Which of 9 crystals that contain antimony has a band gap of 0.83 eV, within 0.10 eV? We calculate the band gap one candidate at a time with GLLB-SC in GPAW 26.7.0. Before these calculations, the structures had been relaxed with r2SCAN.

Each candidate's mean atomic mass, already known, appears in the table below.

```
candidate              mean atomic mass (u)
TiNbSbO6 (P-1)                           40
Zr2Pb4Sb2O13 (Imm2)                      70
Ge2Sb2Te3S2 (Cm)                         93
TiCoSb (half-Heusler)                    76
NbSbO4 (P2_1/c)                          46
Al2GaSbAs2 (I-4m2)                       66
K3Sb (P6_3/mmc)                          60
B6Sb (R-3m)                              27
Cs3Sb (P6_3/mmc)                        130
```

The choice of candidates was guided by earlier results for crystals that contain antimony, in which a higher mean atomic mass mostly came with a smaller band gap.

The first calculation, for TiNbSbO6, yields 3.60 eV. The value exceeds the target, so the next candidate has a higher mean atomic mass. This is Ge2Sb2Te3S2, with 93 u, and it gives 0.62 eV. With the result too low, the search moves to Zr2Pb4Sb2O13, whose mean atomic mass of 70 u is lower, and obtains 3.35 eV. This is too high, so a crystal with a higher mean atomic mass comes next: TiCoSb, whose mean atomic mass is 76 u. It gives 1.40 eV. After four runs, no untried candidate remains with a mean atomic mass between 76 u and 93 u, which is the interval where the results and the guiding rule place the wanted crystal. Of the crystals computed, Ge2Sb2Te3S2 came closest, with 0.62 eV.